Question: which of 10 crystals of space group Pmn2_1 reaches a maximum zone-centre phonon frequency without LO shift of 338.3 cm⁻¹, within 9.0 cm⁻¹? I answer it one calculation at a time, with MACE-MPA-0 in MACE 0.3.16. Each candidate's volume per atom, taken from earlier calculations, is shown below.

| candidate | volume per atom (Å³) |
|---|---|
| OsTeSe | 21.133 |
| Sc2SnPbO6 | 12.971 |
| PdRuSi2 | 14.182 |
| Pt2SiGe | 15.959 |
| Ni2SiAs | 13.157 |
| Mn2AsP | 12.934 |
| ZrVN | 13.214 |
| Al2SbAs | 26.307 |
| CuAgSb2Se4 | 26.378 |
| CoAuGe2 | 15.993 |

Earlier results for crystals of space group Pmn2_1 show that those with a larger volume per atom mostly have a lower maximum zone-centre phonon frequency without LO shift. I use this to choose candidates.

1. Starting with Sc2SnPbO6: 606.3 cm⁻¹.
2. The result is above the target, so the next pick has a larger volume per atom. That is Al2SbAs, with 26.307 Å³, and it gives 318.7 cm⁻¹.
3. Too low a result was obtained, and the next candidate, OsTeSe, was picked for its smaller volume per atom of 21.133 Å³. Its result is 228.2 cm⁻¹.
4. The rule of thumb fails for OsTeSe: its result moved away from the target. The volume per atom alone is not enough. I continue. To raise the result, CoAuGe2 is taken next, with a smaller volume per atom of 15.993 Å³. It gives 228.4 cm⁻¹.
5. Below target. The next choice is Ni2SiAs, with a smaller volume per atom of 13.157 Å³, giving 342.4 cm⁻¹.

This crystal fits, which ends the search.